Here we search for the pressure that gives SnS2 (CdI2 type) a mean nearest-neighbour distance of 2.6117 Å, within 0.0007 Å, using PBE+D3 in CP2K 2026.2. Keep in mind that runs can be done at 0, 0.5, 1 and 1.5 GPa and nowhere in between.

Start with 0 GPa: the result is 2.6140 Å.

Because pressure usually brings the atoms closer together, a value that is too high points to 0.5 GPa. That run gives 2.6104 Å.

The target 2.6117 Å falls between the results of the neighbouring settings 0 GPa and 0.5 GPa. Both are outside the tolerance, so no setting succeeds. The nearest is 0.5 GPa with 2.6104 Å, and a line through both results crosses the target at roughly 0.32 GPa.